Finding the strain along the line at right angles to a shortest lattice vector under uniaxial stress at which WMoS4 (single layer) reaches a target electron affinity

The aim is the strain along the line at right angles to a shortest lattice vector under uniaxial stress at which WMoS4 (single layer) has an electron affinity of 4.003 eV, to within 0.009 eV. Calculations use TPSS in VASP. The calculations start from structures already relaxed with PBEsol. The available settings are 0, +1, +2 and +3 %. No other setting can be run.

Starting at +2 %, the result is 4.130 eV. Too high, but the direction is not yet clear from a single run. A second run at +3 % gives 4.194 eV. A linear estimate puts the target at roughly 0.0 %, so the next run is at 0 %, the closest setting. It gives 4.008 eV. Since the result is within the tolerance, the search ends.